For GaN (zinc blende) we search for the thickness of a film with (110) faces that gives a mean nearest-neighbour distance of 1.8874 Å within 0.0010 Å. Each run is a PET-OMAD-S calculation in UPET. Runs are possible only at 4.8, 6.4, 8 and 9.7 Å.

The first run, at 8 Å, gives 1.9034 Å. That is too high, and a single run does not tell us which way to go, so we make a second run at 9.7 Å. It gives 1.9062 Å.

The last step went the wrong way, so we go to the other side, to 6.4 Å. It gives 1.8871 Å. That is close enough to 1.8874 Å to count, so the search ends after three runs.